## MnNiRhSn (F-43m): biaxial strain in the (111) plane needed for a given mean nearest-neighbour distance

Looking for the biaxial strain in the (111) plane that gives MnNiRhSn (F-43m) a mean nearest-neighbour distance of 2.593 Å (within 0.004 Å). Using PBEsol in VASP. The available settings are 0, +1, +2 and +3 %. Nothing in between can be run.

At 0 % the value is 2.644 Å. Too high at the first run, which sat at the edge of the settings. So we can only go one way. The next run uses +1 %. Result: 2.616 Å. A line through the last two points hits the target near +1.8 %. Closest option is +2 %. Got 2.592 Å. The result is within the tolerance. The search is finished after three runs.